Which biaxial strain in the (001) plane brings the volume per atom of KLaHfSnO6 (P4mm) to 13.69 Å³, within 0.04 Å³, was established by successive PBEsol calculations with VASP 6.6.1. Calculations are available only at 0, +1.2, +2.4 and +3.6 %, so the search is confined to these settings.

At 0 %, the initial run yields 13.48 Å³.

Because stretching a crystal usually gives it more volume, a result that is too low points to the side of the range where +1.2 % lies, and the run at that setting gave 13.72 Å³.

This is close enough to the target of 13.69 Å³, and the search ended after two runs.

Interpolated between the runs, the setting for exactly 13.69 Å³ lies at about +1.05 %.